For Mg3ZnO4 (Cmmm), the aim is a volume per atom of 9.59 Å³, within 0.03 Å³, by adjusting the biaxial strain in the (001) plane. Each run is calculated with PBEsol in the unnamed plane-wave code. Runs could be performed at -1.2, 0, +1.2 and +2.4 % and at no other settings.

The search starts at +2.4 %, which gives 9.79 Å³. The value so far is too high. Since stretching a crystal usually gives it more volume, the next setting is 0 %, which gives 9.44 Å³.

A straight line through the last two runs reaches the target at about +1.0 %. The nearest available setting, +1.2 %, gives 9.61 Å³. The search thus ends after three runs, the target of 9.59 Å³ being met within the tolerance.